**Which of the crystals of four elements has the wanted band gap**

The search covers 9 crystals of four elements, looking for a band gap of 1.24 eV give or take 0.10 eV. Each candidate is calculated in turn, with revPBE+D3 in SIESTA 5.4.2. Relaxation of the structures was done first, with PBE.

The mean atomic mass of each candidate is already known and is listed below.

```json
[
  {"candidate": "Mg2GeSnO6", "structure": "R3", "mean atomic mass (u)": 33.6},
  {"candidate": "Al2In2As3P", "structure": "R3m", "mean atomic mass (u)": 67.4},
  {"candidate": "Mg2SiGeN4", "structure": "Pc", "mean atomic mass (u)": 25.7},
  {"candidate": "Si4GeSnO12", "structure": "C2", "mean atomic mass (u)": 27.5},
  {"candidate": "ZnCd2PbSe4", "structure": "P3m1", "mean atomic mass (u)": 101.7},
  {"candidate": "NaAlAsI", "structure": "Fmmm", "mean atomic mass (u)": 62.9},
  {"candidate": "ZnCdTeSe", "structure": "R3m", "mean atomic mass (u)": 96.1},
  {"candidate": "Ga2In2As3P", "structure": "R3m", "mean atomic mass (u)": 78.1},
  {"candidate": "Zn3Cd2TeS4", "structure": "R3m", "mean atomic mass (u)": 67.7}
]
```

Earlier results for crystals of four elements show that those with a higher mean atomic mass mostly have a smaller band gap. This guides the choice here, though the rule is drawn from crystals of four elements only.

1. For Si4GeSnO12, the first candidate, the band gap is 3.72 eV.
2. Since the value is too high, Ga2In2As3P is chosen for its higher mean atomic mass of 78.1 u. Its result is 0.00 eV.
3. A straight line through the last two results puts the target at a mean atomic mass of about 61.2 u. Of those left, NaAlAsI comes nearest (62.9 u) and gives 1.27 eV.

Having found the crystal that meets the target, the search stops after three runs.